For Ta5VC6 (P-3m1), the strain along [11-20] under uniaxial stress is sought at which the density equals 13.162 g/cm³ to within 0.010 g/cm³. The runs were made in GPAW with PBE. The runs are limited to -1.5, 0, +1.5 and +3 %, and no other settings can be calculated.

A first run was made at +3 %, giving 12.864 g/cm³. It is known that stretching a crystal usually lowers its density. As the current value is too low, 0 % is chosen for the next run, and a value of 13.062 g/cm³ is obtained.

The linear estimate based on the last two runs is about -1.5 %. Since -1.5 % is the nearest available setting, it was chosen, giving 13.159 g/cm³. At -1.5 %, a value of 13.159 g/cm³ was found, which meets the target of 13.162 g/cm³. The search took three runs.